## Exercise: screening crystals that contain gallium for a chosen formation energy

Using PET-OMat-S in UPET, I calculate the formation energy of 13 crystals that contain gallium one by one until one comes to -0.940 eV/atom, within 0.050 eV/atom. Earlier calculations give the mean nearest-neighbour distance for each candidate, as listed here.

\begin{tabular}{lrr}
\hline
candidate & structure & mean nearest-neighbour distance (Å) \\
\hline
Ti6AlGaC2 & P4/mmm & 2.2578 \\
YAl2Ga4AsN8 & I-4m2 & 1.9691 \\
GaIn2FeS6 & P-6m2 & 2.4338 \\
Y2Sc2Ga2InN7 & Imm2 & 2.2239 \\
Ga3As2P & I-4m2 & 2.4456 \\
AlGa2SbAs2 & Imm2 & 2.5360 \\
GaTlCo4Re2 & R-3m & 2.4788 \\
Ga6PN5 & P31m & 2.0065 \\
ScGa5N6 & Cm & 1.9749 \\
Al2GaN3 & Cm & 1.9110 \\
AlGa2InP4 & P3m1 & 2.4082 \\
ScAl2GaN4 & R3m & 2.1002 \\
GaIrRe6 & P4/mmm & 2.7457 \\
\hline
\end{tabular}

I choose the candidates using a trend from earlier results: among crystals that contain gallium, the formation energy is mostly higher where the mean nearest-neighbour distance is larger.

For AlGa2SbAs2, the first candidate, I get a formation energy of -0.269 eV/atom. Too high. The next candidate should have a smaller mean nearest-neighbour distance, so I pick ScAl2GaN4 (2.1002 Å), which gives -1.074 eV/atom. A straight line through the last two results puts the target at a mean nearest-neighbour distance of about 2.1727 Å. Of the candidates left, Y2Sc2Ga2InN7 comes nearest (2.2239 Å), and it gives -0.972 eV/atom. So this crystal is the one I wanted, and I stop here.